Target: an ionisation energy of 5.459 eV, tolerance 0.060 eV, among 14 films that contain gallium. The calculations use MS2 in GPAW 26.7.0 and treat one candidate at a time. A prior relaxation with PBE supplies the structures used here.

The band gap of each candidate is known from earlier calculations and appears below.

```
candidate        crystal structure    film  band gap (eV)
GaAs(110)              zinc blende   4.1 Å            1.7
Al4GaAs2P3(100)               Imm2   7.9 Å            1.7
GaInSbAs(11-20)               P3m1   8.7 Å            1.1
GaAlAs2(11-20)                 R3m   8.1 Å            1.3
GaInAs2(11-20)                 R3m   4.2 Å            1.7
GaN(10-10)                wurtzite  11.2 Å            1.6
GaPO4(100)                     I-4  10.0 Å            3.4
GaP(11-20)                wurtzite   9.7 Å            1.9
Al2GaAs2P(010)                  Cm   4.0 Å            2.2
AlGaPN(11-20)                  R3m   7.1 Å            1.3
CaGa2As2(11-20)               R-3m   4.0 Å            1.2
AlGa3As2P2(010)                 Cm   4.0 Å            2.1
Ga3SbAsP(11-20)               P3m1   6.2 Å            0.4
LiGaS2(110)                  I-42d  10.0 Å            3.2
```

In films that contain gallium, a larger band gap usually comes with a higher ionisation energy, according to earlier results. The search relies on this.

For GaN(10-10), the first candidate, the calculation gives 5.776 eV. Since the value is too high, we choose GaAlAs2(11-20), whose band gap is smaller at 1.3 eV. Its result is 5.428 eV. This crystal meets the target of 5.459 eV. The search ends after two runs.